Question: which of the 13 crystals with the rutile structure has a maximum zone-centre phonon frequency without LO shift of 779 cm⁻¹, within 20 cm⁻¹? I calculate the maximum zone-centre phonon frequency without LO shift with SevenNet-0 in SevenNet, one candidate at a time. I collect the mean nearest-neighbour distance of each candidate from earlier calculations in the table below.

```
candidate  mean nearest-neighbour distance (Å)
MnF2                                    2.1467
VO2                                     1.9441
TiO2                                    1.9632
MgF2                                    2.0086
NiF2                                    2.0256
RuO2                                    1.9640
TaO2                                    2.0133
PdF2                                    2.1449
SiO2                                    1.7754
FeF2                                    2.0578
IrO2                                    1.9833
ZnF2                                    2.0654
SnO2                                    2.0917
```

In earlier results for crystals with the rutile structure, mean nearest-neighbour distances and maximum zone-centre phonon frequencies without LO shift mostly move in opposite directions, a larger mean nearest-neighbour distance with a lower maximum zone-centre phonon frequency without LO shift. That guides which candidate I try.

For NiF2, the first candidate, the maximum zone-centre phonon frequency without LO shift is 458 cm⁻¹. That is below the target. I move to a smaller mean nearest-neighbour distance and take SiO2 (1.7754 Å), which gives 964 cm⁻¹. Above target, so I go to VO2, with a larger mean nearest-neighbour distance of 1.9441 Å, and get 583 cm⁻¹. Stopping the search. The rule I followed, together with the results so far, points to a mean nearest-neighbour distance between 1.7754 Å and 1.9441 Å for the crystal I am after. I have no untried candidate in that window. Of everything I computed, SiO2 came closest, at 964 cm⁻¹.